For PbS (rock salt), we look for the share of Pb replaced by Sn that brings the mean nearest-neighbour distance to 2.943 Å, allowing a tolerance of 0.003 Å. Each run is a calculation with SevenNet-0 in SevenNet. We should keep in mind that runs can only be made at the following settings: 0, 25, 50 and 75 %.

Starting at 0 %, we find 3.005 Å. With the first run at one end of the range and its value too high, there is only one direction left to search. 25 % comes next and yields 2.982 Å. Treating the last two runs as lying on a straight line, the target falls at about 67 %. At 75 %, the nearest available setting, we find 2.942 Å. That meets the tolerance, and we can stop after three runs.

The table below lists every run described above, in the order in which they were made.

\begin{tabular}{lr}
\hline
share replaced (\%) & mean nearest-neighbour distance (Å) \\
\hline
0 & 3.005 \\
25 & 2.982 \\
75 & 2.942 \\
\hline
\end{tabular}